At which biaxial strain in the (001) plane does the mean nearest-neighbour distance of Mg3Hg2Se5 (I-4m2) reach 2.634 Å, within 0.001 Å? Calculations with MACE-MPA-0 in MACE 0.3.16 answer this. Results can be obtained at -0.75, 0, +0.75 and +1.5 % only.

The search begins at +0.75 %, which gives 2.638 Å. So far the value is too high. It is known that stretching a crystal usually moves its atoms apart. This points to 0 % as the next setting. The result is 2.634 Å. This is within the tolerance of the target. The search ends with two runs in total.